Calculations with MACE-MPA-0 in MACE 0.3.16 are used to find the biaxial strain in the (110) plane at which the density of LaRhGe3 (I4mm) matches 7.654 g/cm³, with a tolerance of 0.020 g/cm³. Runs were possible at -3, -1.5, 0, +1.5 and +3 % only, and the discussion below is confined to these settings.

At +1.5 %, the initial calculation yields a value of 7.418 g/cm³. At -1.5 %, the calculation gives 7.646 g/cm³. This setting was selected because the preceding value was too low and because stretching a crystal usually lowers its density. The result agrees with the target of 7.654 g/cm³ to within the tolerance, so no further runs are required.